**Determination of the biaxial strain in its plane at which ZrS2 (single layer) attains a given ionisation energy**

The ionisation energy of ZrS2 (single layer) is to be brought to 7.02 eV, with a tolerance of 0.01 eV, by varying the biaxial strain in its plane. All values are obtained from HSEsol calculations in VASP. Before the values were computed, the structures were relaxed with r2SCAN. The settings at which a calculation may be performed are restricted to -1.5, -0.75, 0, +0.75 and +1.5 %.

At 0 %, the calculation yields 7.08 eV. As the result lies too high and one run gives no direction, a second calculation is carried out at -1.5 %. It yields 6.97 eV.

Drawing a straight line through the two most recent results places the target at about -0.82 %. The calculation is carried out at -0.75 %, the setting closest to this, giving 7.02 eV. This is within the tolerance, and the search is ended.

The table below lists the runs described above, in the order in which they were performed.

```
strain (%)  ionisation energy (eV)
0                             7.08
-1.5                          6.97
-0.75                         7.02
```